# Finding the biaxial strain in the (100) plane that gives Ba2ZrTiO6 (P4/mmm) a chosen mean nearest-neighbour distance

We want to find the biaxial strain in the (100) plane at which Ba2ZrTiO6 (P4/mmm) has a mean nearest-neighbour distance of 2.1661 Å, give or take 0.0020 Å. To get there we run PBEsol calculations in Quantum ESPRESSO 7.5. The list of possible settings is short: -2.4, -1.6, -0.8 and 0 %. Nothing outside that list can be run.

We begin at 0 %, which gives 2.1767 Å. The value so far is too high. We know that stretching a crystal usually moves its atoms apart, so the next setting should be on the side this points to. That is -0.8 %, and it gives 2.1658 Å. We can stop here. The run at -0.8 % gives 2.1658 Å, close enough to 2.1661 Å, and the search took two runs.